Our task is to find the biaxial strain in the (001) plane at which C (diamond) has an in-plane stress of −10.3 GPa, within 2.0 GPa. Calculations with PBEsol, run in VASP 6.6.1, will answer it. The choice is restricted to -1.6, -0.8, +0.8 and +1.6 %, since these are the only settings at which a run can be made.

The first run, at +0.8 %, gives 9.1 GPa. So far the value is too high. Physics gives a clear hint here: more stretching needs more tensile stress. Following that hint, we move to −1.6 % and obtain −19.9 GPa. The last two points, joined by a straight line, reach the target at about −0.81 %. At −0.8 %, the nearest setting, the result is −9.7 GPa. That is close enough to the target of −10.3 GPa, so we stop.